Runs with PBE0@PBE in GPAW are used to pin down the thickness of a film with (110) faces at which the band gap of CdF2 (fluorite) equals 6.170 eV, to within 0.020 eV. The crystal structures had been relaxed beforehand with PBEsol. Worth bearing in mind that runs are limited to 3.8, 9.5, 15.2 and 21 Å.

We begin at 21 Å, which gives 5.760 eV. Value too low on the first run, at the limit of the range. With only one side left to try, 9.5 Å is the obvious next step. It returns 5.774 eV. That step helped but fell short, and the next run goes on to 3.8 Å. Result: 6.173 eV. That is near enough to 6.170 eV. Search finished after three runs.